A band gap of 2.100 eV, within 0.040 eV, was sought for ZnSnO3 (R-3) by varying the thickness of a film with (0001) faces. All runs were performed with PBEsol in GPAW 26.7.0. Results can be obtained at 4.7, 9.4, 14 and 18.7 Å, and at no other settings.

The calculation at 18.7 Å, the first of the series, gave 1.714 eV.

With the first run placed at the end of the range and its value found to be too low, the settings on one side were excluded. The calculation at 14 Å followed and gave 1.843 eV.

The change was in the correct direction but insufficient. A run at 4.7 Å, further along, gave 2.515 eV.

The results at 4.7 Å and 14 Å bracket the target. At 9.4 Å, between them, 2.096 eV was obtained.

This lies within the tolerance, and the search was ended after four runs.